We want a minimum direct gap of 0.72 eV for MgZn4O5 (R3m), within 0.01 eV. The setting to change is the biaxial strain in the (0001) plane. All runs are LDA calculations in CP2K 2026.2. The crystal structures were relaxed beforehand with PBE. The choice is limited to 0, +1.5, +3 and +4.5 %. A run at a setting in between is not possible.

At 0 %, the first run gives 0.80 eV. The first setting lies at the end of the range. Its value is too high. So the search continues on the one side that is left, with +3 %. This gives 0.72 eV. It is within the tolerance. So two runs were enough to reach the target.